# Finding the biaxial strain in the (001) plane that gives ZrHfTiRuN4 (P2/m) a set mean nearest-neighbour distance

Question: at which biaxial strain in the (001) plane does the mean nearest-neighbour distance of ZrHfTiRuN4 (P2/m) reach 2.1914 Å, within 0.0010 Å? Answered with PET-OMAD-S calculations in UPET 0.3.1. Calculations can be done at 0, +1.5, +3 and +4.5 % only.

At 0 % the calculation gives 2.1686 Å. The last result is too low, and stretching a crystal usually moves its atoms apart. The next run therefore uses +3 % and gives 2.1858 Å. A straight line through the last two runs reaches the target at about +4.0 %. Nearest available setting: +4.5 %, giving 2.1908 Å. That lies close enough to the target of 2.1914 Å, and the search stops here after three runs.